**Which share of Cl replaced by Br gives AgCl (rock salt) the wanted lattice parameter a**

I looked for the share of Cl replaced by Br that brings the lattice parameter a of AgCl (rock salt) to 5.73 Å, within 0.01 Å, using r2SCAN in the unnamed plane-wave code and trying one setting after another. Runs are possible only at 0, 25, 50, 75 and 100 %, so that is the set of settings to choose from.

The first run, at 25 %, gave 5.61 Å. The value was too low. A single run says nothing about the direction, so the second run went to 50 %, where the result was 5.67 Å. From a linear estimate based on the last two runs, the target should lie near 75 %, so I went to the nearest available setting, 75 %, and got 5.73 Å. Since this lies within the tolerance, the search was complete after three runs.